Looking through crystals that contain tin for a given density

Which of these 8 crystals that contain tin has a density of 5.700 g/cm³, within 0.060 g/cm³? I answered this with rev-vdW-DF2 calculations in VASP, one candidate after another. I already have the mean atomic mass for all candidates, as follows.

<table>
<tr><th>candidate</th><th>mean atomic mass (u)</th></tr>
<tr><td>Sn2Te3S (Cm)</td><td>108.7</td></tr>
<tr><td>Sn4AsClF4 (Cm)</td><td>66.1</td></tr>
<tr><td>GeSnSe2 (Cm)</td><td>87.3</td></tr>
<tr><td>HgSnTeSe (Pmn2_1)</td><td>131.5</td></tr>
<tr><td>PtSnSe2S2 (Pm)</td><td>89.3</td></tr>
<tr><td>TiSnSe3S (Pm)</td><td>72.6</td></tr>
<tr><td>Ti2Sn2SeS7 (P3m1)</td><td>53.0</td></tr>
<tr><td>Sn2BiSb3Te8 (Pm)</td><td>130.9</td></tr>
</table>

The choice is guided by earlier results for crystals that contain tin, where a higher mean atomic mass has mostly come with a higher density.

My first calculation is for HgSnTeSe. The result is 7.407 g/cm³.

To bring the value down I go to a lower mean atomic mass: GeSnSe2 at 87.3 u gives 5.707 g/cm³.

This is the crystal I was looking for.